Task: pick out, from 14 crystals that contain potassium, one with a minimum direct gap of 5.0 eV (within 0.2 eV). The minimum direct gap comes from HSE06 runs in VASP 6.6.1, one crystal per run.

From earlier calculations we have the volume per atom of all candidates. The table lists them.

<table>
<tr><th>candidate</th><th>structure</th><th>volume per atom (Å³)</th></tr>
<tr><td>KN3</td><td>R-3m</td><td>20.9</td></tr>
<tr><td>KTaO3</td><td>Cmmm</td><td>13.4</td></tr>
<tr><td>KMgF3</td><td>cubic perovskite</td><td>12.8</td></tr>
<tr><td>KNbO3</td><td>cubic perovskite</td><td>12.6</td></tr>
<tr><td>KLiCdTe2</td><td>I-4m2</td><td>31.7</td></tr>
<tr><td>KGaO2</td><td>R-3m</td><td>12.2</td></tr>
<tr><td>KNO3</td><td>R3m</td><td>16.1</td></tr>
<tr><td>KTlO</td><td>C2/m</td><td>23.9</td></tr>
<tr><td>KGaS2</td><td>I-42d</td><td>25.4</td></tr>
<tr><td>K2S3</td><td>Cmc2_1</td><td>28.0</td></tr>
<tr><td>KTaO3</td><td>R-3</td><td>15.4</td></tr>
<tr><td>RbKS</td><td>P4/nmm</td><td>34.1</td></tr>
<tr><td>KLiHgTe2</td><td>I-4m2</td><td>31.5</td></tr>
<tr><td>KLiMgTe2</td><td>I-4m2</td><td>31.1</td></tr>
</table>

For crystals that contain potassium, earlier results link volume per atom and minimum direct gap. Where the volume per atom is larger, the minimum direct gap is mostly smaller. That steers the search.

1. Start with KTaO3 (Cmmm). The calculated minimum direct gap is 4.2 eV.
2. The result is below the target. We move to KGaO2, with a smaller volume per atom of 12.2 Å³. Its result is 5.1 eV.

That is the crystal we wanted. It took two runs.